The question is which share of Ca replaced by Cd brings the density of CaF2 (fluorite) to 4.5 g/cm³, within 0.2 g/cm³. Calculations with PBEsol in the unnamed plane-wave code answer it. Runs are available only at 0, 25, 50, 75 and 100 %.

First run, at 25 %: 4.0 g/cm³. The value is too low, and one run does not show the direction. A second run at 0 % gives 3.3 g/cm³. A straight line through the last two runs reaches the target at about 43 %. The nearest available setting, 50 %, gives 4.8 g/cm³. The search ends without a match. Settings 25 % and 50 % are adjacent and bracket the target of 4.5 g/cm³. Neither result is within tolerance. Closest: 50 %, with 4.8 g/cm³. A straight line between them gives about 41 %.